### Tuning the mean nearest-neighbour distance of LaYAl2O6 (R32) by biaxial strain in the (0001) plane

Calculations (MACE-MPA-0, MACE 0.3.16) are used to find at which biaxial strain in the (0001) plane the mean nearest-neighbour distance of LaYAl2O6 (R32) equals 1.9939 Å, to within 0.0010 Å. Only the settings -1, -0.5, 0, +0.5 and +1 % are available for calculation.

Run 1, at 0 %: 2.0049 Å.
Because stretching a crystal usually moves its atoms apart, and the value obtained so far is too high, the search was moved to −1 %. This run gave 1.9933 Å.
The target of 1.9939 Å is met at −1 % (1.9933 Å). Total: two runs.
The interpolated setting for 1.9939 Å is about −0.948 %.